Searching among crystals of space group P3m1 that contain nitrogen for a given elastic constant C44

Worked exercise: from a list of 13 crystals of space group P3m1 that contain nitrogen, identify one with an elastic constant C44 of 219.9 GPa, give or take 3.0 GPa. The calculations use PBEsol in VASP 6.6.1 and are done one by one. Earlier calculations have provided the formation energy for every candidate. These are collected in the following table.

| candidate | formation energy (eV/atom) |
|---|---|
| Hf2NbC2N | -1.194 |
| GaBPN | -0.485 |
| AlGaIn2N4 | -0.455 |
| ScAlIn2N4 | -0.747 |
| HfMoN | -0.940 |
| ZrNbN | -1.175 |
| MgSiN2 | -0.961 |
| AlGaIn4N6 | -0.292 |
| CdGeN2 | 0.213 |
| TiCrN | -1.007 |
| AlWN2 | -0.731 |
| Ta3NbN2 | -0.960 |
| Ta3MoN2 | -0.770 |

Previous results for crystals of space group P3m1 that contain nitrogen suggest that a higher formation energy generally accompanies a lower elastic constant C44. The choice of candidate is guided by this. We begin with MgSiN2, and its elastic constant C44 is found to be 58.0 GPa. The result is below the target. The next candidate should have a lower formation energy, and Hf2NbC2N, at -1.194 eV/atom, gives 218.1 GPa. That matches the target of 219.9 GPa, so this crystal is the one sought.